Among 13 crystals of space group P3m1 that contain oxygen, which one has a bulk modulus close to 79.8 GPa? We accept anything within 1.0 GPa. Each run is a PET-OMat-S calculation in UPET 0.3.1. First, the known values. Earlier calculations give each candidate's mean nearest-neighbour distance, as listed here.

```
candidate   mean nearest-neighbour distance (Å)
NaLiTaO2                                  2.122
Zn3Cd2CuO6                                2.029
MgZn3Cd2O6                                2.026
MgCdCu2O4                                 2.012
Zn5NiO6                                   1.999
MnZn2CdO4                                 2.038
MnZn5O6                                   2.012
ZnCd2CuO4                                 2.065
MgHgO2                                    2.058
MgMnO2                                    2.023
MgCdCo2O4                                 2.023
Mg4SiGeO8                                 1.824
MgCoO2                                    1.996
```

We can lean on earlier results for crystals of space group P3m1 that contain oxygen. In those, the bulk modulus is mostly lower where the mean nearest-neighbour distance is larger. So we pick candidates with that in mind.

We calculate MgCoO2 first and get 119.8 GPa. That is too high. So we want a crystal whose mean nearest-neighbour distance is larger. We take ZnCd2CuO4, with a mean nearest-neighbour distance of 2.065 Å. It gives 100.5 GPa. Above target. We go to NaLiTaO2, with its larger mean nearest-neighbour distance of 2.122 Å, and get 80.0 GPa. This meets 79.8 GPa within the tolerance. So the search has found its crystal.